Task: find the biaxial strain in the (100) plane at which the volume per atom of InNi6As (P4/mmm) reaches 11.856 Å³, within 0.020 Å³. Calculations with PBEsol in GPAW. Runs are available only at -1.2, 0, +1.2 and +2.4 %.

At 0 %: 11.750 Å³.
The result is too low, and stretching a crystal usually gives it more volume. That points to +1.2 %, which was run next and gives 11.854 Å³.
The result is close enough to 11.856 Å³. Search ends.